# Among crystals that contain aluminium: a crystal with a specified minimum direct gap

Calculations with LAK in VASP are run on one candidate at a time to find which of 9 crystals that contain aluminium has a minimum direct gap of 4.00 eV, within 0.10 eV. The geometries used were relaxed with r2SCAN in advance.

The table gives the known mean atomic mass for every candidate.

| candidate | structure | mean atomic mass (u) |
|---|---|---|
| AlGaSbAs | Cm | 73.35 |
| Sc3Al2GaN6 | Amm2 | 28.55 |
| SrTiAl2O6 | P4/mmm | 28.54 |
| ScAl5N6 | C2/m | 21.99 |
| LaAl2BiO6 | P4/mmm | 49.78 |
| AlIn4P5 | R3m | 64.11 |
| Al4Sb3As | Amm2 | 68.52 |
| Al4As2PN | I-4 | 37.84 |
| AlIn5As4P2 | Pmm2 | 80.23 |

In crystals that contain aluminium, as earlier results show, a smaller minimum direct gap mostly accompanies a higher mean atomic mass. The search uses this as a guide. First comes AlGaSbAs. Its minimum direct gap is 0.53 eV. Below target. Next is ScAl5N6, whose mean atomic mass is lower, at 21.99 u. It returns 4.04 eV. The search ends with this crystal, which meets the target after two runs.